The task is to pick, from 10 crystals of space group P3m1, a crystal whose minimum direct gap is 1.9 eV, give or take 0.1 eV. Each candidate is calculated in turn with LDA, using GPAW. The atomic positions and cell shapes come from an earlier relaxation with PBEsol.

The following table gives the mean atomic mass of each candidate. These values are known before the search begins.

```
candidate   mean atomic mass (u)
Zn4SiGeO8                   35.0
Pb3TeSeS                   143.4
Li2ICl                      44.1
Al2GaIn3N6                  46.0
Si4SnC5                     29.1
Zn2Be2SeS3                  40.5
Mg3CdSeS3                   45.1
ScInN2                      46.9
Al3AsP2                     36.3
ScAl3In2N6                  36.6
```

Earlier calculations on crystals of space group P3m1 show a trend that guides our choice: crystals of this kind with a higher mean atomic mass mostly have a smaller minimum direct gap.

The first candidate is Zn2Be2SeS3. Its minimum direct gap comes out as 2.8 eV.

To bring the value down, a crystal with a higher mean atomic mass is needed. ScInN2, with a mean atomic mass of 46.9 u, gives 1.2 eV.

Too low, so next comes Li2ICl with a lower mean atomic mass of 44.1 u, giving 3.7 eV.

Since the value exceeds the target, the next candidate should have a higher mean atomic mass. The calculation for Al2GaIn3N6, whose mean atomic mass is 46.0 u, gives 0.6 eV.

Too low. So the next pick has a lower mean atomic mass. Mg3CdSeS3, with 45.1 u, gives 1.9 eV.

This matches the target of 1.9 eV, so this crystal is the one we were looking for. The search took five runs.